## Finding the strain along [001] under uniaxial stress at which Al3InAs4 (P-43m) reaches a chosen band gap

The aim here is to find the strain along [001] under uniaxial stress at which the band gap of Al3InAs4 (P-43m) reaches 1.18 eV, within 0.01 eV. This is done with calculations using RPBE in Quantum ESPRESSO. The crystal structures used here had been relaxed beforehand with a different method, PBE. No settings other than 0, +0.75, +1.5 and +2.25 % can be used in the calculations.

The value at 0 %, the first setting tried, is 1.21 eV.
Since the first result was too high and it came from the setting at the very end of the range, the search had to move in the only direction left. This led to +0.75 %, which gave 1.18 eV.
This result is close enough to the target of 1.18 eV, and the search stops after two runs.